### Which of the crystals that contain niobium has the wanted Debye temperature

Which of these 13 crystals that contain niobium has a Debye temperature of 363.57 K, within 10.00 K? We find out by calculating one candidate after another with MACE-MPA-0 in MACE. The table lists the volume per atom of every candidate, taken from earlier calculations.

| candidate | structure | volume per atom (Å³) |
|---|---|---|
| HfNbN2 | P4/mmm | 11.35 |
| Ba2HfNbO6 | R-3m | 14.64 |
| HfTi2Nb2N5 | R3m | 10.55 |
| NbMo7 | C2/m | 16.00 |
| Nb3Pd4WSi4 | Pm | 14.67 |
| HfNbPb2O6 | I4mm | 14.45 |
| HfNbO4 | Pmn2_1 | 20.55 |
| TaNb | CsCl type | 18.27 |
| Ta3NbRu4 | Pmmm | 16.19 |
| NbCrAlC | P6_3mc | 12.99 |
| Hf3NbO8 | C2/m | 12.66 |
| K2TaNbO6 | Fm-3m | 13.22 |
| NbW2Mo2 | Fmmm | 16.27 |

The choice is guided by earlier results for crystals that contain niobium, in which a larger volume per atom mostly meant a lower Debye temperature.

First candidate: Ba2HfNbO6. Its Debye temperature comes out at 455.42 K. Since that is too high, we pick a crystal with a larger volume per atom, namely NbW2Mo2 at 16.27 Å³. It gives 391.76 K. Too high, so we go to a larger volume per atom: TaNb (18.27 Å³), which gives 163.74 K. After three runs, the search ends without a match. The rule behind the search, together with the results, puts the volume per atom of the wanted crystal between 16.27 Å³ and 18.27 Å³, and no candidate we have not yet tried lies in that interval. The nearest result was for NbW2Mo2, with 391.76 K.